For AlCuAg (P3m1), I look for the pressure that brings the maximum zone-centre phonon frequency without LO shift to 331.3 cm⁻¹, with a tolerance of 2.0 cm⁻¹. Each run is an r2SCAN calculation in the unnamed code. The settings at which I am able to carry out runs are 0, 3, 6 and 9 GPa.

The first run, at 0 GPa, gives 291.8 cm⁻¹. At the extreme setting I started from, the result was too low. With just one direction left open, 3 GPa is next, and it gives 305.8 cm⁻¹.

If I draw a straight line through the last two results, it meets the target near 8.5 GPa. I run the closest available setting, 9 GPa, and obtain 330.7 cm⁻¹. That is close enough to the target of 331.3 cm⁻¹, and I stop after three runs.